### Selection among crystals of three elements by minimum direct gap

Problem: from 11 crystals of three elements, find a crystal with a minimum direct gap of 5.0 eV (tolerance 0.1 eV). The minimum direct gap is computed with PBEsol in VASP for one candidate at a time.

For each candidate, the table lists the formation energy obtained in earlier calculations.

```
candidate            formation energy (eV/atom)
LiInTe (Pnma)                             −0.56
YAuO2 (P6_3/mmc)                          −2.31
GaHO2 (Pmn2_1)                            −1.68
SrTiO3 (R3m)                              −3.28
SbPS4 (I-4)                               −0.15
Al5BP6 (P3m1)                             −0.40
AlIn3P4 (P-43m)                           −0.29
Si2Sb2O7 (Fd-3m)                          −1.97
LaOF (half-Heusler)                       −3.88
CsInO2 (P6_3/mmc)                         −1.53
AgAsO2 (C2)                               −0.83
```

For crystals of three elements, earlier results suggest that a higher formation energy usually comes with a smaller minimum direct gap, so the choice follows that trend.

First, Si2Sb2O7 is calculated, with a minimum direct gap of 2.5 eV. This is too low, so a crystal with a lower formation energy is taken next: LaOF, with −3.88 eV/atom. It gives 5.0 eV. This matches the target of 5.0 eV within the tolerance. The crystal sought has been found.